This search targets a volume per atom of 14.24 Å³, within 0.05 Å³, for Al2CuPt (P2/m). The variable is the biaxial strain in the (001) plane, and PBEsol calculations in GPAW supply each value. Runs are available at -3, -1.5, 0, +1.5 and +3 % and at no other settings.

The search starts at 0 %, where the result is 14.00 Å³. The current result is too low, and stretching a crystal usually gives it more volume. The next run therefore uses +1.5 % and yields 14.25 Å³. This is within the tolerance of the target value, so the search ends. Interpolating between the runs, we expect exactly 14.24 Å³ at about +1.44 %.